Progress on screening crystals of four elements by band gap

This search goes through 13 crystals of four elements looking for a band gap of 0.768 eV, within 0.100 eV. We run LDA in SIESTA on one candidate at a time. The crystal structures were relaxed beforehand with PBEsol.

Each candidate's mean atomic mass is known in advance, and the list is below.

| candidate | structure | mean atomic mass (u) |
|---|---|---|
| Mn2Co2SiGe | P-6m2 | 54.74 |
| YScGaN3 | Imm2 | 40.93 |
| HfZn2SnO6 | P2_1/c | 52.40 |
| SiGeSn2O8 | Cmm2 | 38.84 |
| SrTi2PbO6 | P4/mmm | 48.65 |
| Li3AgH8N4 | I-4 | 12.05 |
| HfZn2GeO6 | R3 | 47.79 |
| Zn2CdHgS4 | P3m1 | 71.50 |
| Na6WSiO8 | P2 | 29.87 |
| Sr2YNbO6 | P4/mmm | 45.30 |
| Al4NiIrRu2 | Pmm2 | 70.12 |
| Cd4Hg2Te5Se | P3m1 | 130.65 |
| Al4Co4NiRu | P4/mmm | 50.34 |

Among crystals of four elements, a higher mean atomic mass has mostly gone with a smaller band gap in earlier results, so that is our guide here.

We began with Mn2Co2SiGe, whose band gap comes out at 0.000 eV.

To bring the value up to the target, we chose a crystal with a lower mean atomic mass, namely SiGeSn2O8 at 38.84 u. The result is 1.232 eV.

Going by a linear estimate from the last two results, the target lies at a mean atomic mass of about 44.83 u. The best match left is Sr2YNbO6 at 45.30 u, giving 0.197 eV.

The result is below the target, so the next pick has a lower mean atomic mass. That is YScGaN3, with 40.93 u, and it gives 0.810 eV.

So this is the crystal we were looking for, and the search ends after four runs.